### Finding the share of Sn replaced by Bi that gives NaSn3 (Cu3Au type) the wanted volume per atom

This search looks for the share of Sn replaced by Bi that brings the volume per atom of NaSn3 (Cu3Au type) to 26.145 Å³, within 0.200 Å³, using PBEsol in VASP. We can run at 0, 16.7, 66.7, 83.3 and 100 %, nothing in between.

First run at 83.3 % gives 28.647 Å³. Too high, with no direction known from one run. Second run at 66.7 %: 28.138 Å³. Following a straight line through the last two runs, about 2 % should hit the target. At 0 %, the nearest setting available, the result is 25.621 Å³. The last two runs give a linear estimate of about 14 %. Nearest available: 16.7 %, with 26.225 Å³. This is within the tolerance, so the search ends.